The question is which of 12 crystals that contain aluminium has a bulk modulus of 32 GPa, to within 5 GPa. The bulk modulus is calculated for one candidate at a time with the unnamed code at the r2SCAN level.

From earlier work, the mean nearest-neighbour distance is available for each of the candidates, and is collected in the following table.

| candidate | mean nearest-neighbour distance (Å) |
|---|---|
| Al2GaBiAs2 (P3m1) | 2.503 |
| ScAlCu2O4 (P-3m1) | 1.883 |
| Al2InN3 (Cmc2_1) | 1.935 |
| Y3AlO6 (R3) | 2.034 |
| Al3In3SbAs2P3 (Pm) | 2.484 |
| Al2GaInP4 (Pm) | 2.384 |
| Al5AsP3N (Imm2) | 2.260 |
| Li2Al (Cmcm) | 2.701 |
| TiAlCu2 (P4mm) | 2.536 |
| TiAlRu (I4mm) | 2.611 |
| MgAlInO4 (R3m) | 1.939 |
| Al3GaPt2 (Pn-3m) | 2.558 |

Earlier results for crystals that contain aluminium show that those with a larger mean nearest-neighbour distance mostly have a lower bulk modulus, and this guides the choice of candidate.

1. Starting with Al2InN3, one obtains a bulk modulus of 186 GPa.
2. To lower the result, a candidate with a larger mean nearest-neighbour distance is needed, and TiAlRu (2.611 Å) is calculated next, giving 173 GPa.
3. The next candidate, Li2Al, has a larger mean nearest-neighbour distance, namely 2.701 Å, since the last result was too high. Its value is 33 GPa.

This is the crystal that was looked for, and no further candidates need be examined.